A crystal with the wanted effective electron mass among crystals that contain germanium

Which of these 11 crystals that contain germanium has an effective electron mass of 0.48 mₑ, within 0.01 mₑ? The effective electron mass is calculated with PBEsol+D3(BJ) in GPAW 26.7.0, one candidate at a time. All geometries were relaxed with PBEsol first, and the values here were calculated on those.

Here is the band gap for each candidate, taken from earlier calculations.

| candidate | band gap (eV) |
|---|---|
| Ge2N2O (Imm2) | 2.711 |
| Ge3SnSe8 (C2) | 1.261 |
| SiGeSn2Se4S4 (C2) | 1.560 |
| SiGeSn2O8 (Cmm2) | 1.441 |
| Si3Ge3N8 (R3) | 3.085 |
| In2Ge2O7 (Fd-3m) | 1.315 |
| Si2GeO6 (C2) | 4.715 |
| Ge2SnN4 (Pm) | 1.088 |
| GeSnSe2S2 (C2) | 1.528 |
| NaLiGeTeO6 (R3) | 3.116 |
| GeSn3Se8 (C2) | 1.112 |

The choice is guided by earlier results for crystals that contain germanium, where the effective electron mass is mostly larger when the band gap is larger.

Starting with GeSnSe2S2, we get 0.25 mₑ. That is too low, so next comes a crystal with a larger band gap: NaLiGeTeO6, at 3.116 eV. It gives 0.48 mₑ. That matches the target of 0.48 mₑ, so the search ends here.